Which of 12 crystals that contain lanthanum has a bulk modulus of 47.7 GPa, within 5.0 GPa? The bulk modulus is computed one candidate at a time with PET-MAD-S 1.6 in UPET 0.3.1.

Each candidate's mean nearest-neighbour distance, from earlier calculations:

```
candidate     structure  mean nearest-neighbour distance (Å)
LaH2           fluorite                                 2.46
LaYB4C4            P4/m                                 1.78
Cs2LiLaCl6        Fm-3m                                 2.84
CaLa2Se4          I-42d                                 2.99
Cs2LiLaCl6       P4/mmm                                 2.88
La2Al3Ga3Pt4     P6/mmm                                 2.71
LaTiSi2          Pmc2_1                                 2.60
LaNbSi2          Pmn2_1                                 2.64
La3Ga2InPt3        Amm2                                 2.84
LaLuF6             P2/m                                 2.27
La4ZnHgSe8          I-4                                 2.72
La2VMoN4          P-6m2                                 2.25
```

The choice uses a trend from earlier results for crystals that contain lanthanum: where the mean nearest-neighbour distance is larger, the bulk modulus is mostly lower.

Starting with LaYB4C4: 152.8 GPa. Too high. A larger mean nearest-neighbour distance should help, so LaH2 (2.46 Å) comes next and yields 49.7 GPa. So this one matches 47.7 GPa, and the search ends here.